Finding a wanted density of states near the Fermi level among films that contain tantalum

Using the unnamed code with PBEsol, we go through 12 films that contain tantalum, one at a time, to find a density of states near the Fermi level of 0.661 states/eV per atom within 0.020 states/eV per atom.

For each candidate, the mean nearest-neighbour distance is known from earlier calculations and appears below.

| candidate | crystal structure | film | mean nearest-neighbour distance (Å) |
|---|---|---|---|
| TiTaC2(11-20) | R-3m | 7.7 Å | 2.11 |
| TiTa2Nb2N5(100) | C2/m | 6.9 Å | 2.06 |
| Ta2NbSi2Ge4(001) | C222 | 13.4 Å | 2.61 |
| Ta8W(100) | I4/mmm | 9.8 Å | 2.73 |
| ZrTa2C3(10-10) | P-3m1 | 8.3 Å | 2.08 |
| TaW2Si6(100) | C2/m | 11.9 Å | 2.57 |
| Ta2NbWMo2(010) | Cmm2 | 6.9 Å | 2.72 |
| Ta5As4(110) | I4/m | 6.9 Å | 2.62 |
| TaSi2(001) | – | 8 Å, Si at the surface | 2.54 |
| TaPd8(100) | I4/mmm | 12.4 Å | 2.69 |
| Ta2Ni3(110) | P4/nmm | 6.6 Å | 2.49 |
| Y4TaN5(110) | I4 | 10.5 Å | 2.21 |

For films that contain tantalum, earlier results suggest a simple guide: a larger mean nearest-neighbour distance usually comes with a higher density of states near the Fermi level. The first candidate is ZrTa2C3(10-10), with a density of states near the Fermi level of 0.337 states/eV per atom. Too low. We move to Ta2Ni3(110), whose mean nearest-neighbour distance is larger at 2.49 Å, and get 0.674 states/eV per atom. This crystal is the one we were looking for, and the search stops here.